To find the pressure that brings the lattice parameter a of KLaZrTiO6 (P2/m) to 5.5080 Å (within 0.0030 Å), a series of r2SCAN calculations was run in the unnamed code. Runs are available only at 0, 1.5, 3, 4.5 and 6 GPa.

Run 1 was made at 0 GPa and gave 5.5799 Å.

So far the value is too high, and pressure usually shortens the lattice parameters. On that basis 1.5 GPa is next. Outcome: 5.5614 Å.

A straight line through the last two runs reaches the target at about 5.8 GPa. The nearest available setting is 6 GPa, which gives 5.5101 Å.

This lies within tolerance of the target of 5.5080 Å, and the search ends after three runs.